## Crystals of space group P-3m1 screened for a target maximum zone-centre phonon frequency without LO shift

Here the question is which of 16 crystals of space group P-3m1 reaches a maximum zone-centre phonon frequency without LO shift of 142.47 cm⁻¹ within 30.00 cm⁻¹, answered by calculating one candidate at a time with SevenNet-0 in SevenNet.

From earlier calculations, the mean nearest-neighbour distance is already known for every candidate. These values are collected below.

| candidate | mean nearest-neighbour distance (Å) |
|---|---|
| Ni2IrSi6 | 2.3479 |
| NdAuPb | 3.0223 |
| Ba2GeTe3 | 3.3246 |
| Zr6C5N | 2.3366 |
| Ti2MoN3 | 2.1278 |
| TaMoN2 | 2.2125 |
| HfTi2C3 | 2.2142 |
| Ti3CN2 | 2.1298 |
| Ba3V2CdO9 | 2.1021 |
| Cu3Pt2 | 2.4884 |
| In2Co3 | 2.4953 |
| Ce2TeS2 | 2.9047 |
| Sr3Hf2PbO9 | 2.2439 |
| Zr3SnPb2O9 | 2.2189 |
| HfTaIn2Si2 | 2.8011 |
| Ti4Ru2CN | 2.2580 |

In earlier results for crystals of space group P-3m1, a larger mean nearest-neighbour distance usually came with a lower maximum zone-centre phonon frequency without LO shift. Candidates were selected with this in mind.

1. The first candidate is Cu3Pt2, with a calculated maximum zone-centre phonon frequency without LO shift of 229.14 cm⁻¹.
2. The value lies above the target. The search therefore moves to In2Co3, whose mean nearest-neighbour distance of 2.4953 Å is larger, and obtains 208.77 cm⁻¹.
3. As the value is above the target, HfTaIn2Si2 is chosen next for its larger mean nearest-neighbour distance of 2.8011 Å, and it gives 211.43 cm⁻¹.
4. Contrary to the rule of thumb, the value for HfTaIn2Si2 lies further from the target, which indicates that the mean nearest-neighbour distance alone does not decide the outcome. As the value is above the target, Ce2TeS2 is chosen next for its larger mean nearest-neighbour distance of 2.9047 Å, and it gives 221.87 cm⁻¹.
5. The result for Ce2TeS2 moved away from the target, contrary to the rule of thumb, so the mean nearest-neighbour distance is evidently not all that counts. As the value is above the target, NdAuPb is chosen next for its larger mean nearest-neighbour distance of 3.0223 Å, and it gives 122.25 cm⁻¹.

The search thus ends with this crystal, which meets the target within the tolerance.